Search for a prescribed density of states near the Fermi level among crystals of space group R-3m that contain arsenic

The target is a density of states near the Fermi level of 0.24 states/eV per atom within 0.01 states/eV per atom. Candidates are 8 crystals of space group R-3m that contain arsenic, calculated successively with PBE in Quantum ESPRESSO 7.5. Earlier calculations give the mean nearest-neighbour distance of each candidate:

```
candidate  mean nearest-neighbour distance (Å)
ScAlAs2                                  2.672
Cd2AsBr                                  2.877
Cd2AsI                                   2.929
Al2AsP                                   2.569
BaAu4As2                                 2.760
LaY4As5                                  2.940
Cd2AsCl                                  2.845
MgSiAs2                                  2.626
```

Guided by earlier results, in which crystals of space group R-3m that contain arsenic with a larger mean nearest-neighbour distance mostly show a lower density of states near the Fermi level, the search proceeds accordingly.

1. The calculation begins with LaY4As5 and yields 0.12 states/eV per atom.
2. Since the value lies below the target, we turn to BaAu4As2, whose mean nearest-neighbour distance is smaller at 2.760 Å. It gives 0.24 states/eV per atom.

With this result, the crystal matching 0.24 states/eV per atom is found.